Which biaxial strain in the (0001) plane gives TiCo6Mo (P-6m2) a mean nearest-neighbour distance of 2.414 Å? The tolerance is 0.004 Å. Runs with PBEsol in the unnamed plane-wave code settle this. Only the settings -2.4, -1.2, 0, +1.2 and +2.4 % are available for runs.

The first run, at 0 %, gives 2.438 Å. The value so far is too high. It is known that stretching a crystal usually moves its atoms apart. The next setting is chosen on the side this points to. That setting is -2.4 %. It gives 2.387 Å. A linear estimate from the last two runs puts the target near -1.1 %. The run is made at -1.2 %, the closest setting. The result is 2.412 Å. This lies within the tolerance, and the search ends.